For TaRu (P4/mmm), the aim is a density of 14.999 g/cm³, within 0.020 g/cm³, by adjusting the biaxial strain in the (110) plane. Each run is calculated with PBEsol in VASP. Runs could be performed at -1, 0, +1 and +2 % and at no other settings.

The first run, at 0 %, gives 15.114 g/cm³. It is known that stretching a crystal usually lowers its density. As the current value is too high, the next run uses +2 % and gives 14.887 g/cm³. Drawn through the last two runs, a straight line meets the target at about +1.0 %. The next run is at +1 %, the nearest setting, and gives 14.997 g/cm³. The run at +1 %, with 14.997 g/cm³, meets the target of 14.999 g/cm³.

The following table gives all runs in the order of their execution.

| strain (%) | density (g/cm³) |
|---|---|
| 0 | 15.114 |
| 2 | 14.887 |
| 1 | 14.997 |